**Tuning the density of AgGaS2 (I-42d) by pressure**

The question here concerns AgGaS2 (I-42d): for what pressure is its density equal to 4.98 g/cm³, within 0.02 g/cm³? I address it with PBEsol, as implemented in ABINIT 10.8.3. Calculations are available only at the following settings: 0, 1, 2 and 4 GPa.

A first calculation at 4 GPa yields 5.02 g/cm³. The search has so far produced a value that is too high. As pressure raises the density, the setting to try next is 2 GPa. Its result is 4.91 g/cm³. Since the results for 2 GPa and 4 GPa enclose the target of 4.98 g/cm³ and no setting lies between these two, the search cannot go further, although neither result is within the tolerance. A linear estimate puts the target at about 3.3 GPa. The best available setting is 4 GPa, with 5.02 g/cm³.